Searching crystals of space group Cm that contain arsenic for a target mean nearest-neighbour distance

Among 14 crystals of space group Cm that contain arsenic, we look for one with a mean nearest-neighbour distance of 2.4829 Å, within 0.0070 Å. Each candidate is calculated in turn with r2SCAN in GPAW. The table below gives the known mean atomic mass of every candidate.

| candidate | mean atomic mass (u) |
|---|---|
| Al8AsP7 | 31.72 |
| AlGaIn8As10 | 88.22 |
| Ta3Nb3AsP5 | 87.61 |
| Al5Ga3As7P | 56.22 |
| TaNb2AsP2 | 83.94 |
| In6Sb5As | 114.39 |
| Nb2AsP | 72.93 |
| Al2InSb2As | 81.20 |
| Al3Ga2Sb4As | 78.24 |
| Al3Ga5As8 | 64.31 |
| TaNbAsP | 94.94 |
| In4As3P | 89.38 |
| AlGaIn2As4 | 78.25 |
| Tl3AsSeS2 | 118.74 |

Previous work on crystals of space group Cm that contain arsenic shows that their mean atomic masses and mean nearest-neighbour distances mostly increase together, which guides the selection.

Starting with Al8AsP7, we obtain a mean nearest-neighbour distance of 2.3768 Å. This is too low, so a crystal with a higher mean atomic mass is next: Al5Ga3As7P, with 56.22 u. It gives 2.4375 Å. Based on a straight line through the last two values, the target lies at a mean atomic mass of approximately 74.54 u. The closest candidate not yet calculated is Nb2AsP, at 72.93 u, and its result is 2.5584 Å. The last two results, joined by a straight line, reach the target at a mean atomic mass of about 62.49 u. Next comes Al3Ga5As8, the closest left at 64.31 u, which gives 2.4564 Å. No crystal meeting the condition was found in four runs. Taken together with the guiding rule, the results narrow the wanted mean atomic mass to the interval between 64.31 u and 72.93 u. The untried candidates all lie outside it, so the search ends. The closest value obtained was 2.4564 Å, for Al3Ga5As8.